# The effective electron mass of crystals of four elements and a search for a chosen value

We are looking for a crystal among 11 crystals of four elements whose effective electron mass is 1.044 mₑ to within 0.030 mₑ. The effective electron mass is calculated for one candidate after another, using RPBE in GPAW 26.7.0. The structures themselves come from an earlier relaxation with PBE, not from the method used for the properties. For each candidate, the minimum direct gap is known from previous calculations. These values are collected here.

```
candidate,structure,minimum direct gap (eV)
Y3Sc2InN6,P3m1,1.11
K3BiSbCl9,P3m1,2.89
NaLaSeO,R3m,2.26
Ba3HfTi2O9,Pmm2,2.60
Tl9Sb2AsS9,P3m1,1.61
Mg2TiSiO6,R3,3.50
Mg2SiGeO6,R3,4.66
Al2In4AsP5,Pm,0.92
Si5GeSnC5,R3,2.21
Ge8Te3Se3S2,Pmm2,0.54
Al2GaAsP2,Cm,1.68
```

To choose among the candidates, we relied on a trend seen in earlier results for crystals of four elements: a larger minimum direct gap mostly goes with a larger effective electron mass.

1. First we calculate NaLaSeO, which gives 0.485 mₑ.
2. The result is below the target. Following the rule of thumb, we turn to a larger minimum direct gap and try Mg2TiSiO6 (3.50 eV), which gives 2.240 mₑ.
3. A linear estimate from the last two results points to a minimum direct gap of roughly 2.65 eV. Among the crystals not yet calculated, Ba3HfTi2O9 is nearest at 2.60 eV, and we obtain 0.828 mₑ.
4. From a linear estimate based on the last two results, a minimum direct gap of about 2.74 eV should reach the target. The best match left is K3BiSbCl9, at 2.89 eV, which gives 0.939 mₑ.

After four runs, the search ends without a match. The results so far and the rule that guided the search indicate that the crystal we want should have a minimum direct gap between 2.89 eV and 3.50 eV. None of the candidates left untried falls in that range, however. The closest result came from K3BiSbCl9, at 0.939 mₑ.